Which of 10 crystals of space group I4/mmm reaches an elastic constant C11 of 38 GPa, within 8 GPa? PBEsol calculations in CP2K 2026.2 test one candidate at a time.

Earlier calculations give the mean nearest-neighbour distance of each candidate:

| candidate | mean nearest-neighbour distance (Å) |
|---|---|
| Sr4Sb2O | 2.850 |
| SnPb4Se5 | 3.048 |
| Si | 2.350 |
| TaAl3 | 2.718 |
| LiHf2 | 3.025 |
| Cs5Sr2Bi3 | 3.784 |
| NbAl3 | 2.713 |
| TiAl3 | 2.709 |
| Ta2Te5 | 2.638 |
| Ba2HfSe2S2 | 2.749 |

The choice is guided by earlier results for crystals of space group I4/mmm: a larger mean nearest-neighbour distance has mostly come with a lower elastic constant C11.

1. The search starts with TiAl3, which gives 198 GPa.
2. The result is too high. Next comes Cs5Sr2Bi3, whose mean nearest-neighbour distance is larger (3.784 Å). It gives 24 GPa.
3. The result is too low. Next comes SnPb4Se5, whose mean nearest-neighbour distance is smaller (3.048 Å). It gives 89 GPa.

Outcome: none. By the search rule and the results so far, the mean nearest-neighbour distance should lie between 3.048 Å and 3.784 Å. No remaining candidate has a mean nearest-neighbour distance in that interval. The nearest value came from Cs5Sr2Bi3 (24 GPa).